## Matching a wanted minimum direct gap within crystals of three elements

Using Elk 10.4.9 with PBE, we calculate the minimum direct gap of 11 crystals of three elements one by one until one comes to 2.36 eV, within 0.09 eV. Before these calculations, all structures were relaxed with a different method, LDA. For every candidate, the mean atomic mass is known beforehand and given below.

```
candidate,mean atomic mass (u)
ScInN2 (P4/mmm),47
ZrTiO4 (P-4m2),34
ZrSnO4 (Cmmm),46
GaAlP2 (P3m1),40
NaTaO3 (cubic perovskite),50
SrZrN2 (R-3m),52
Ga3As2P (I-4m2),65
K4BrCl3 (Pmmm),43
Al2AsP (P-4m2),40
Al3InN4 (Pm-3m),31
K2SnCl6 (Fm-3m),46
```

For crystals of three elements, earlier results link a higher mean atomic mass to a smaller minimum direct gap in most cases. Candidates are picked with this in mind.

First, K4BrCl3: the result is 4.88 eV. Since the value is above the target, we turn to Ga3As2P, with a higher mean atomic mass of 65 u. It returns 1.10 eV. The result falls short of the target. We move to a lower mean atomic mass and take SrZrN2 (52 u), which yields 0.68 eV. Contrary to the rule of thumb, the result for SrZrN2 is further from the target. So the mean atomic mass does not fully determine the outcome. The search goes on. To raise the value, the next candidate has a lower mean atomic mass. This is K2SnCl6 at 46 u, giving 2.34 eV. This is within the tolerance, so this crystal is the one sought.